At which share of P replaced by As does the density of AlP (zinc blende) reach 3.44 g/cm³, within 0.06 g/cm³? We answer this with PET-OMat-S calculations in UPET 0.3.1. The choice is limited to 0, 25, 50, 75 and 100 %. A run at a setting in between is not possible.

Our first calculation is at 100 %. It yields 3.59 g/cm³.

The first run already sat at an end of the range and came out too high. So the search can only move in one direction. We try 50 % next. It gives 3.00 g/cm³.

The target lies between the results at 50 % and 100 %. So we try 75 %, which lies between them. It gives 3.31 g/cm³.

There is no setting between 75 % and 100 %. The target, 3.44 g/cm³, falls between their results, but neither is close enough. The best we can do is 75 %, which gives 3.31 g/cm³. If the value changed linearly between the two, it would reach the target at about 87 %.